Search for a target lattice parameter b among crystals of space group I2_12_12_1

Calculations with PBE in VASP, carried out for one candidate at a time, are used to find which of 11 crystals of space group I2_12_12_1 has a lattice parameter b of 5.8811 Å within 0.0500 Å. The candidates and their previously known mean atomic mass are as follows.

| candidate | mean atomic mass (u) |
|---|---|
| GaBP2 | 36 |
| ZnSnTeC | 81 |
| InBAsP | 58 |
| GaAgSeS | 72 |
| GaCuSeS | 61 |
| InAuSeS | 106 |
| InAgTeSe | 107 |
| ZnCdTeSe | 96 |
| GaInSbAs | 95 |
| GaAuSeS | 94 |
| SiTeS | 63 |

Among crystals of space group I2_12_12_1, a higher mean atomic mass has in earlier results mostly gone together with a larger lattice parameter b, and the selection follows this relation.

1. The first candidate is InAuSeS, with a lattice parameter b of 5.9836 Å.
2. The value lies above the target. The search therefore moves to ZnCdTeSe, with a lower mean atomic mass of 96 u, and obtains 6.1692 Å.
3. The result for ZnCdTeSe moved away from the target, contrary to the rule of thumb, so the mean atomic mass does not determine the outcome alone. The search continues. Since the result is too high, ZnSnTeC is chosen next for its lower mean atomic mass (81 u). Its calculation yields 5.4926 Å.
4. A straight line through the last two results places the target at a mean atomic mass of about 90 u. Of the remaining candidates, GaAuSeS comes closest (94 u) and gives 5.8648 Å.

This crystal thus meets the target of 5.8811 Å within the tolerance and ends the search after four runs.